Which biaxial strain in the (001) plane gives Al4AsP3 (Amm2) an electronic permittivity of 8.44? The tolerance is 0.01. Runs with PBE in VASP settle this. Only the settings -1, 0, +1 and +2 % are available for runs.

The first run, at 0 %, gives 8.46. The result is too high. A second point is needed to find the direction. At -1 % the value is 8.44. This is close enough to the target. No further runs are needed.